Which pressure brings the maximum zone-centre phonon frequency without LO shift of BaZrSeO2 (P4/mmm) to 334.3 cm⁻¹ within 4.0 cm⁻¹? PBEsol runs in the unnamed plane-wave code decide it. Settings other than 0, 2.5, 5 and 10 GPa cannot be run.

The first setting, 5 GPa, gives 367.9 cm⁻¹. The result is too high. To find the direction, a run at 2.5 GPa follows: 349.7 cm⁻¹. The last two points, joined by a straight line, give about 0.4 GPa. Closest available is 0 GPa, giving 334.0 cm⁻¹. The target of 334.3 cm⁻¹ is met within tolerance, so the search stops here.

All runs above are tabulated here in order of execution.

```
pressure (GPa)	max. phonon at Γ, no LO shift (cm⁻¹)
5	367.9
2.5	349.7
0	334.0
```